Which biaxial strain in the (100) plane gives Ti2VC3 (Immm) a volume per atom of 9.21 Å³, within 0.01 Å³? We find out by calculation with GFN1-xTB in tblite. Only the settings -1, -0.5, 0, +0.5 and +1 % are open to us.

The search starts at +1 %, which gives 9.33 Å³. So far the value is too high. We know that stretching a crystal usually gives it more volume. The search therefore moves to 0 %. The result is 9.22 Å³. That result is close enough to the target of 9.21 Å³. The search stops here.